### Screening crystals that contain titanium for a target maximum atomic spin moment

The task here is to pick out, from 8 crystals that contain titanium, one with a maximum atomic spin moment of 1.743 μB to within 0.070 μB. The maximum atomic spin moment is calculated one crystal after another, using LAK in VASP. Here is the volume per atom for each candidate, taken from earlier calculations.

```
candidate         structure  volume per atom (Å³)
TiCrSiC3               P3m1                  11.9
TiInF4                P-43m                  22.1
HfTi4CrN6              P3m1                  10.1
TiCrCN               P4/mmm                   9.8
TiMnO3                  R-3                  11.1
TiClF3     cubic perovskite                  12.6
TiCrCN                   Cm                   9.7
TiCuMo         half-Heusler                  18.9
```

Past results on crystals that contain titanium point one way. A larger volume per atom usually comes with a smaller maximum atomic spin moment, and that helps decide what to try.

I started with TiMnO3, which gives a maximum atomic spin moment of 4.475 μB. The result is above the target, so the next candidate should have a larger volume per atom. TiInF4 has 22.1 Å³ and comes out at 0.900 μB. A straight line through the last two results puts the target at a volume per atom of about 19.5 Å³. Among the remaining candidates, TiCuMo comes nearest, at 18.9 Å³. It gives 1.699 μB. That is the one. Finished after three runs.